For MgZnGeSb2 (P-6m2), the question is which pressure gives a volume per atom of 25.252 Å³, within 0.040 Å³. Calculations with PBEsol, run in VASP 6.6.1, are used to answer it. For this question, results exist at 0, 0.5, 1 and 1.5 GPa only.

A first calculation at 0 GPa yields 25.772 Å³. The value so far is too high. Since pressure lowers the volume per atom, the next setting to try is 1 GPa, which gives 25.236 Å³. Since this lies within the tolerance, the search is finished. Exactly 25.252 Å³ would lie at about 0.970 GPa, according to an interpolation between the runs.